The aim is to find which of 13 crystals of space group P-43m has a bulk modulus of 184.94 GPa within 6.00 GPa. Calculations with PET-OMAD-S in UPET treat the candidates one after the other. For each candidate, the mean nearest-neighbour distance is known from earlier calculations, as the following table shows.

```
candidate    mean nearest-neighbour distance (Å)
KNa7Se4                                   2.9563
SiGe3C4                                   1.9292
Na3LiBr4                                  2.6499
Ga4Sb3P                                   2.4981
Zn3BeS4                                   2.1980
Li4Mg4BiAs3                               2.7091
Mg4Ag4SbAs3                               2.6984
Ga4AsN3                                   2.0537
Ge7Sn                                     2.4922
MgBe3Se4                                  2.2907
Ga3BAs4                                   2.2546
Ta3NbRu4Sb4                               2.6505
Cu3PSe4                                   2.3342
```

The choice of candidates follows a trend seen in earlier results for crystals of space group P-43m. In these, a larger mean nearest-neighbour distance usually comes with a lower bulk modulus.

For Mg4Ag4SbAs3, the first candidate, the calculation gives 69.36 GPa. The value falls short of the target. We therefore choose Ga4AsN3, whose mean nearest-neighbour distance is smaller at 2.0537 Å, and obtain 132.45 GPa. The result lies below the target, which points to SiGe3C4 with its smaller mean nearest-neighbour distance of 1.9292 Å. It yields 186.69 GPa. The calculation for SiGe3C4 gives 186.69 GPa and thus meets the target.